We searched among 12 crystals of space group R32 for one with a band gap of 3.27 eV, within 0.20 eV, calculating the band gap with PBE in CP2K for one candidate at a time. Prior to these calculations, the crystal structures were relaxed with PBEsol.

The mean atomic mass of each candidate is already known and is listed in the following table.

| candidate | mean atomic mass (u) |
|---|---|
| YInO3 | 50.3 |
| SrHfAl2O6 | 41.6 |
| Lu2YAlO6 | 56.2 |
| CaHfAl2O6 | 36.9 |
| SrZrAl2O6 | 32.9 |
| Zr3CN | 59.9 |
| SrZrFe2O6 | 38.7 |
| NaLiBi2O6 | 54.4 |
| Hf3W3Sb2 | 166.3 |
| Sc3BiO6 | 44.0 |
| Hf3Nb3Si2 | 108.8 |
| BaHfAl2O6 | 46.6 |

Among crystals of space group R32, earlier results indicate that a higher mean atomic mass is mostly accompanied by a smaller band gap. This relation was used to select the next candidate.

The first candidate, Hf3W3Sb2, gives a band gap of 0.00 eV. As the value lies below the target, the search continued with Hf3Nb3Si2, which has a lower mean atomic mass of 108.8 u and gives 0.00 eV. The value falls short of the target, and we therefore selected CaHfAl2O6, whose mean atomic mass of 36.9 u is lower. Its calculation gives 4.03 eV. Going by a linear estimate through the last two results, the target lies at a mean atomic mass near 50.5 u. Among the remaining crystals, YInO3 is closest with 50.3 u, and it gives 2.70 eV. A straight line through the last two results puts the target at a mean atomic mass of about 44.6 u. Of those left, Sc3BiO6 comes nearest (44.0 u), and it gives 3.15 eV. This crystal is therefore the one sought, and the search ended after five runs.